Which of 14 crystals of four elements has a density of 3.0 g/cm³, within 0.2 g/cm³? We calculate the density for one candidate at a time with PET-OMat-S+D3(BJ) in UPET 0.3.1.

The mean atomic mass is already known for each candidate.

```
candidate,structure,mean atomic mass (u)
NbSeSBr2,P-1,72.75
H4C9N2O,C2/m,9.76
TaCu3Te3Se,R3m,104.17
YAgTeSe,R3m,100.84
BaSrHf2O6,Fm-3m,67.79
SrGaGeH,P3m1,57.75
Al6Ga2P7N,Cm,33.26
Hf2AgIrSn2,R3m,149.08
Al3Sb3As5P,P3m1,70.98
Al2In4As3P3,Cm,69.24
Sc4AlInN6,Cmmm,33.81
AlB5As3N3,C2,28.98
Al8Te2Se3S3,P3m1,50.26
GaInBP3,P3m1,48.05
```

A guide for crystals of four elements: when the mean atomic mass is higher, the density is mostly higher. Earlier results show this. Starting with H4C9N2O, we obtain 1.7 g/cm³. That is too low. So we take a crystal with a higher mean atomic mass: AlB5As3N3, at 28.98 u. It gives 2.9 g/cm³. This crystal fits. No further candidate is needed.